The question is which of 9 crystals of space group I4/mcm has an effective electron mass of 0.802 mₑ, within 0.040 mₑ. The effective electron mass is calculated for one candidate at a time with GLLB-SC in GPAW. Before these calculations, the structures had been relaxed with a different method, PBE.

For each candidate we already have the band gap from earlier calculations:

<table>
<tr><th>candidate</th><th>band gap (eV)</th></tr>
<tr><td>SrTiO3</td><td>3.90</td></tr>
<tr><td>BaZrO3</td><td>6.11</td></tr>
<tr><td>AlTlH4</td><td>1.25</td></tr>
<tr><td>Ba3TiO5</td><td>5.40</td></tr>
<tr><td>AgAuF4</td><td>2.39</td></tr>
<tr><td>SrZrO3</td><td>6.69</td></tr>
<tr><td>KInTe2</td><td>1.91</td></tr>
<tr><td>PbZrO3</td><td>4.17</td></tr>
<tr><td>InTlTe2</td><td>1.22</td></tr>
</table>

For crystals of space group I4/mcm, earlier results show that those with a larger band gap mostly have a larger effective electron mass. That helps decide which candidate to try next.

1. Starting with Ba3TiO5, the calculated effective electron mass is 1.344 mₑ.
2. The value is above the target. A crystal with a smaller band gap is needed, so I took SrTiO3 (band gap of 3.90 eV), and it gives 0.801 mₑ.

This crystal matches the target within tolerance, which ends the search.